**Among crystals that contain barium: a crystal with a target minimum direct gap**

A minimum direct gap of 4.200 eV is wanted, within 0.070 eV. The candidates are 9 crystals that contain barium. Each is calculated in turn, with G0W0@PBE in ABINIT. Before these calculations, the structures had been relaxed with r2SCAN.

Known values of mean atomic mass are given for all candidates in the following table.

```json
[
  {"candidate": "Ba2TlPCl2 (P-6m2)", "mean atomic mass (u)": 96.8},
  {"candidate": "BaCO3 (R3m)", "mean atomic mass (u)": 39.5},
  {"candidate": "BaH2 (P6_3/mmc)", "mean atomic mass (u)": 46.4},
  {"candidate": "Ba3SeO2 (P-3m1)", "mean atomic mass (u)": 87.2},
  {"candidate": "BaTiO3 (P4mm)", "mean atomic mass (u)": 46.6},
  {"candidate": "BaSnO3 (cubic perovskite)", "mean atomic mass (u)": 60.8},
  {"candidate": "BaTiO3 (R3m)", "mean atomic mass (u)": 46.6},
  {"candidate": "BaTiO3 (Amm2)", "mean atomic mass (u)": 46.6},
  {"candidate": "BaTiO3 (cubic perovskite)", "mean atomic mass (u)": 46.6}
]
```

For crystals that contain barium, earlier results indicate that a higher mean atomic mass mostly goes with a smaller minimum direct gap. The candidates are chosen with this in mind.

The search begins with Ba2TlPCl2. It gives 1.443 eV. Too low a value is found. Next comes BaTiO3 (P4mm), whose mean atomic mass is lower, at 46.6 u. The result is 3.700 eV. The result is too low. A lower mean atomic mass is therefore sought. BaCO3 is chosen (39.5 u), and it gives 7.312 eV. A linear estimate points to a mean atomic mass of about 45.6 u. Among the remaining crystals, BaH2 is closest (46.4 u). For it, 4.182 eV is found. This crystal meets the requirement. The search is finished after four runs.